**Searching crystals that contain sulfur for a target band gap**

Here 10 crystals that contain sulfur are checked one at a time for a band gap of 0.9 eV, to within 0.1 eV, using PBE+D3(BJ) in CP2K 2026.2.

The mean atomic mass of every candidate is already known and listed below.

```
candidate    structure  mean atomic mass (u)
Ag2HgGeS4          I-4                    77
BaNa2S2          P-3m1                    49
GaInS2           P-3m1                    62
In2SeS            P3m1                    85
Hg6SeS5          P-4m2                   120
Bi2S2O          P4/nmm                   100
Bi2Sb2Te3S3        R3m                   114
Sr2SO             R-3m                    56
Ga2SeS          P6_3mc                    63
Bi4S4ICl3           Pm                   100
```

In earlier results for crystals that contain sulfur, the band gap was mostly smaller where the mean atomic mass was higher. This helps decide which candidate to try. For Sr2SO, the first candidate, the calculation gives 2.4 eV. The last result sits above the target. Next comes Bi2S2O, with its higher mean atomic mass of 100 u, and it gives 0.9 eV. This crystal meets the target, and we stop.